## Films with (11-20) faces: selection by ionisation energy

Which of 13 films with (11-20) faces has an ionisation energy of 5.77 eV, within 0.10 eV? The ionisation energy is calculated for one candidate at a time with PBEsol in VASP. For each candidate, the mean nearest-neighbour distance has already been calculated. The values are as follows.

```json
[
  {"candidate": "BaMgC2O6(11-20)", "crystal structure": "R-3m", "film": "7.5 Å", "mean nearest-neighbour distance (Å)": 1.496},
  {"candidate": "In3As2N(11-20)", "crystal structure": "P3m1", "film": "8.1 Å", "mean nearest-neighbour distance (Å)": 2.368},
  {"candidate": "Zn4CdTe2Se3(11-20)", "crystal structure": "R3m", "film": "8.3 Å", "mean nearest-neighbour distance (Å)": 2.480},
  {"candidate": "AlGa2P2N(11-20)", "crystal structure": "P3m1", "film": "3.6 Å", "mean nearest-neighbour distance (Å)": 2.069},
  {"candidate": "MgScGaO4(11-20)", "crystal structure": "R3m", "film": "8.2 Å", "mean nearest-neighbour distance (Å)": 1.933},
  {"candidate": "Ga3In2As5(11-20)", "crystal structure": "R3m", "film": "8.2 Å", "mean nearest-neighbour distance (Å)": 2.492},
  {"candidate": "Ga2In2SbAs3(11-20)", "crystal structure": "R3m", "film": "6.4 Å", "mean nearest-neighbour distance (Å)": 2.538},
  {"candidate": "NaSbTe2(11-20)", "crystal structure": "R-3m", "film": "4.4 Å", "mean nearest-neighbour distance (Å)": 2.847},
  {"candidate": "Ga4InP5(11-20)", "crystal structure": "R3m", "film": "7.8 Å", "mean nearest-neighbour distance (Å)": 2.350},
  {"candidate": "MgS2(11-20)", "crystal structure": "R-3m", "film": "3.9 Å", "mean nearest-neighbour distance (Å)": 2.201},
  {"candidate": "Ca2IN(11-20)", "crystal structure": "R-3m", "film": "3.8 Å", "mean nearest-neighbour distance (Å)": 2.464},
  {"candidate": "CsLuS2(11-20)", "crystal structure": "P6_3/mmc", "film": "5.9 Å", "mean nearest-neighbour distance (Å)": 2.758},
  {"candidate": "LiBiO3(11-20)", "crystal structure": "R-3c", "film": "10.8 Å", "mean nearest-neighbour distance (Å)": 1.958}
]
```

Within films with (11-20) faces, earlier work shows that a lower ionisation energy is mostly found together with a larger mean nearest-neighbour distance, and candidates are chosen accordingly. The first candidate is Ga3In2As5(11-20), with an ionisation energy of 4.96 eV. With the result below the target, MgS2(11-20) follows, having a mean nearest-neighbour distance of 2.201 Å, which is smaller. Its result is 5.63 eV. From the last two results, a linear estimate suggests a mean nearest-neighbour distance of about 2.140 Å. The remaining candidate nearest to this is AlGa2P2N(11-20) (2.069 Å), giving 5.81 eV. As the value meets the target of 5.77 eV within the tolerance, the search ends with this crystal.